**Exercise: screening crystals that contain niobium by formation energy**

The task is to find, among 12 crystals that contain niobium, one whose formation energy is −1.553 eV/atom to within 0.100 eV/atom. Each candidate is calculated in turn with r2SCAN in VASP 6.6.1.

For each candidate, the mean nearest-neighbour distance is available from earlier calculations, as listed here.

```
candidate     structure  mean nearest-neighbour distance (Å)
NaNbO3              R-3                                 1.98
Ba4Nb2O9          P-3m1                                 2.17
NbZn3        Cu3Au type                                 2.77
ZrNbN2           P4/nmm                                 2.20
Ba2NbBiO6        P4/mmm                                 2.25
NbCu          NiAs type                                 2.47
Sc2TaNbN4O2        Amm2                                 1.95
TaNbW2O8             Pm                                 1.98
Ta2Nb3As5          R-3m                                 2.59
NbSiAs           P4/nmm                                 2.61
Ti2NbN3            Pmmn                                 2.12
Ti2NbWO8           C222                                 1.97
```

For crystals that contain niobium, earlier results suggest that the formation energy tends to be higher when the mean nearest-neighbour distance is larger. We let this guide the search.

The first candidate is Ba4Nb2O9, and its formation energy comes out as −3.174 eV/atom. We are below the target, so we move to Ta2Nb3As5, with a larger mean nearest-neighbour distance of 2.59 Å. Its result is −0.230 eV/atom. The linear estimate from the last two results is a mean nearest-neighbour distance of about 2.40 Å. We take NbCu, whose mean nearest-neighbour distance of 2.47 Å is nearest, and obtain 0.573 eV/atom. For NbCu the result moved the wrong way. The mean nearest-neighbour distance is a useful guide but not a complete one, so we continue. We are above the target, so we move to ZrNbN2, with a smaller mean nearest-neighbour distance of 2.20 Å. Its result is −1.568 eV/atom. We have found the crystal we were looking for, which ends the search.